Calculations with PBEsol in FLEUR were used to find the biaxial strain in the (10-10) plane at which the density of states near the Fermi level of Co4AgRh (P-6) came to 0.84 states/eV per atom, to within 0.01 states/eV per atom. Before these calculations, all structures had been relaxed with PBE. Runs were available for 0, +1.5, +3 and +4.5 %, and only for these.

Starting at +1.5 %, the calculation returned 0.88 states/eV per atom.

Too high so far. The direction could not be told from one run, so a run at 0 % was added, which gave 0.84 states/eV per atom. Since this met the target within the tolerance, the search was complete after two runs.